### Tuning the volume per atom of AlInAs2 (P-4m2) by biaxial strain in the (001) plane

Which biaxial strain in the (001) plane gives AlInAs2 (P-4m2) a volume per atom of 26.502 Å³, within 0.020 Å³? Runs with MACE-MPA-0 in MACE settle it. You can run the calculation at 0, +1, +2 and +3 %, but at no other setting.

The first run, at 0 %, gives 26.328 Å³.

The value so far is too low. Since stretching a crystal usually gives it more volume, the next setting is +1 %, which gives 26.502 Å³. The target is met at +1 %, with 26.502 Å³, after two runs in total.